Required pressure for a target density in GeBi2Te4 (R-3m)

This memo tracks a search on GeBi2Te4 (R-3m). The pressure is varied until the density is 7.7 g/cm³ within 0.1 g/cm³. All runs use r2SCAN+rVV10 in the unnamed code. The calculations cover 0, 2, 4 and 8 GPa. No other settings are available.

First run, at 0 GPa: 7.3 g/cm³. It is known that pressure raises the density. The value is too low, so 2 GPa is the next setting. It gives 7.7 g/cm³. This is within the tolerance. The search ends after two runs.